The aim is to find the thickness of a film with (001) faces that gives AlN (rock salt) an ionisation energy of 4.92 eV, to within 0.01 eV. Runs with PBEsol in GPAW settle the question. Before these calculations, all structures had been relaxed with r2SCAN. Runs are available only at the following settings: 6.1, 10.1, 14.2 and 18.2 Å.

The first calculation is done at 14.2 Å and comes out at 4.88 eV.
That is too low. One run does not show which way to go, so a second run follows at 6.1 Å. It gives 5.01 eV.
The target sits between what 6.1 Å and 14.2 Å give, so the run at 10.1 Å comes next and yields 4.92 eV.
That is within the tolerance, so the search ends here.